## BaSrZrTiO6 (Pmm2): adjusting the strain along [001] under uniaxial stress to obtain a set transverse strain

For BaSrZrTiO6 (Pmm2), the strain along [001] under uniaxial stress was varied to bring the transverse strain to 0.31 %, within 0.03 %. Each run was a MACE-MPA-0 calculation in MACE 0.3.16. For this question, the available settings were -1.5, -0.75, +0.75 and +1.5 %, and each run used one of these values.

I started at +1.5 %, which gave -0.31 %. At this point the value was too low. From physics, a crystal that is stretched in one direction usually shrinks across it. Following this, +0.75 % was run next and gave -0.16 %. From a straight line through the two most recent runs, the target lay at about -1.60 %. The next run was made at -1.5 %, the nearest available setting, and gave 0.32 %. This met the target of 0.31 % within the tolerance, so the search was complete.